Among 12 crystals of space group Pmmn, the search is for one with a volume per atom of 27.7 Å³ within 0.3 Å³, using PBE calculations in VASP 6.6.1, one candidate at a time.

Known in advance, the mean atomic mass of the candidates is shown below.

```
candidate    mean atomic mass (u)
ZrTiNb2Si4                   54.7
Ni3Pd                        70.6
RuB2                         40.9
ZrNb2Co2Pd7                  95.0
DyNi8As5                     71.9
InBO3                        34.7
TiNi2Ge                      59.5
DyHo3Mn4P4                   83.4
Sn                          118.7
FeNi3                        58.0
TiTa                        114.4
Nb3V2Ga4Sn2                  81.5
```

The choice draws on earlier results for crystals of space group Pmmn: those with a higher mean atomic mass mostly show a larger volume per atom. For DyHo3Mn4P4, the first candidate, the volume per atom comes out as 17.2 Å³. The value lies below the target, so the search turns to a higher mean atomic mass and takes Sn, at 118.7 u. This gives 27.8 Å³. With this result, the crystal sought has been found.